The question here is at which biaxial strain in its plane the minimum direct gap of InClO (single layer) reaches 2.63 eV, within 0.01 eV, and we answer it with PBE calculations in Quantum ESPRESSO. Runs are only possible at the following settings: -1.2, 0, +1.2 and +2.4 %.

The first run, at 0 %, gives 2.76 eV. The value is too high, and one run cannot show which direction helps, so we add a run at +1.2 %, giving 2.70 eV. The linear estimate from the last two runs is about +2.6 %. The closest setting we can use is +2.4 %, which yields 2.63 eV. This meets the tolerance, and the search is finished.